Among 12 crystals that contain mercury, I look for one with a volume per atom of 18.5 Å³, within 0.5 Å³, calculating one candidate at a time with PBEsol in VASP 6.6.1.

The mean atomic mass is known for all candidates, as listed below.

| candidate | structure | mean atomic mass (u) |
|---|---|---|
| CdHgO2 | P4/mmm | 86.25 |
| ZnHgSeS | Pmm2 | 94.25 |
| Hg2GeSnAs4 | I-4 | 111.53 |
| Hg6Te2SeS3 | P3m1 | 136.16 |
| GaAgHg2S4 | Pmn2_1 | 88.38 |
| Ag3AuHg4Te4I4 | Pm | 146.31 |
| Hg3TeSeS | Imm2 | 140.07 |
| Al4GaHgSe8 | F-43m | 72.14 |
| Mg3HgSe2S2 | Cmm2 | 61.95 |
| ZrVHg | I4mm | 114.25 |
| HgO | P6_3mc | 108.29 |
| Y2ZnHg | Heusler | 110.95 |

The choice follows a trend from earlier results for crystals that contain mercury: a higher mean atomic mass mostly comes with a larger volume per atom. The first candidate is Hg3TeSeS, with a volume per atom of 29.6 Å³. Too high, so I move to a lower mean atomic mass. CdHgO2 has 86.25 u and comes out at 13.7 Å³. Going by a straight line through the last two results, the target lies near a mean atomic mass of 102.50 u. The closest remaining candidate is HgO, at 108.29 u, which gives 17.5 Å³. A linear estimate places the target at a mean atomic mass near 114.09 u. Among the remaining crystals, ZrVHg with 114.25 u is closest. It gives 18.3 Å³. It falls within the tolerance, so this crystal is the one, found after four runs.